### Finding the share of Al replaced by In that gives AlN (zinc blende) the volume per atom we want

We want to find the share of Al replaced by In at which AlN (zinc blende) has a volume per atom of 12.600 Å³, give or take 0.300 Å³. To get there, we run r2SCAN in the unnamed code. The runs are limited to 0, 25, 50, 75 and 100 %, with nothing in between.

Starting at 75 %, we get 14.120 Å³.

The value is above the target, but one run doesn't tell us which way to move. At 50 % we get 12.785 Å³.

That's within the tolerance of the target, so we can stop here.